We want to find, among 11 crystals of two elements, a crystal with a minimum direct gap of 5.44 eV, allowing 0.20 eV either way. The minimum direct gap is calculated one candidate after another with PBEsol in ABINIT 10.8.3. Before these calculations, the structures were relaxed with PBE, a different method.

The table below gives the mean atomic mass of each candidate, which is known in advance.

```
candidate    structure  mean atomic mass (u)
SiO2          P4_12_12                 20.03
ZrO2              Pbcn                 41.07
BP         zinc blende                 20.89
CO2             P6_322                 14.67
SrO          rock salt                 51.81
LaBr3           P6_3/m                 94.66
SiC                R3m                 20.05
AlP        zinc blende                 28.98
AlSb          wurtzite                 74.37
MgO           wurtzite                 20.15
GeO2            rutile                 34.88
```

For crystals of two elements, earlier results indicate that mean atomic mass and minimum direct gap mostly run against each other. A higher mean atomic mass tends to mean a smaller value of minimum direct gap, and we let this steer the search.

1. Beginning with ZrO2, we find 4.17 eV.
2. The value lies below the target, so the next candidate should have a lower mean atomic mass. We take SiO2, with 20.03 u, and obtain 5.51 eV.

This crystal is therefore the one we were looking for.